Our task is to locate the biaxial strain in the (001) plane that brings the minimum direct gap of Rb2GeSe3 (C2/m) to 1.571 eV, within 0.006 eV, by means of PBEsol calculations in VASP. Runs may be carried out at -1.5, 0, +1.5 and +3 %, and at no other settings.

The first run, at 0 %, gives 1.530 eV. Because the value is too low and its dependence on the setting is not yet known, a second run follows at -1.5 %. It gives 1.488 eV. A straight line through the last two runs reaches the target at about +1.5 %. The nearest available setting is +1.5 %, which gives 1.560 eV. The last step went in the right direction but not far enough, so we go further, to +3 %. This gives 1.589 eV. The settings +1.5 % and +3 % are neighbours, and their results bracket the target of 1.571 eV. Neither result, however, lies within the tolerance. The closer of the two is +1.5 %, with 1.560 eV. A straight line between the two results reaches the target at about +2.1 %.